**Searching crystals of space group C2/m for one with a wanted maximum zone-centre phonon frequency without LO shift**

Here is how I searched the 9 crystals of space group C2/m for one with a maximum zone-centre phonon frequency without LO shift of 637.8 cm⁻¹, to within 20.0 cm⁻¹. Each maximum zone-centre phonon frequency without LO shift was calculated separately with PET-OMat-S+D3(BJ) in UPET.

The mean atomic mass, which did not need calculating, is given for each candidate in the table below.

| candidate | mean atomic mass (u) |
|---|---|
| ZrSeS | 67.42 |
| NbBiBr8 | 94.11 |
| Ag2BiAsS4 | 78.49 |
| Sc6Te7Se2 | 88.06 |
| NbBiCl8 | 58.55 |
| MgZnCl4 | 38.58 |
| NbBiI8 | 131.71 |
| Sc6AlInN8 | 32.72 |
| ScAlInN3 | 38.13 |

The choice was guided by earlier results for crystals of space group C2/m, where those with a higher mean atomic mass mostly have a lower maximum zone-centre phonon frequency without LO shift.

1. The search began with NbBiCl8, at 372.2 cm⁻¹.
2. The value fell short, so I went on to Sc6AlInN8, whose mean atomic mass of 32.72 u is lower. It came out at 649.3 cm⁻¹.

That matches 637.8 cm⁻¹, so this crystal is the one the search was after.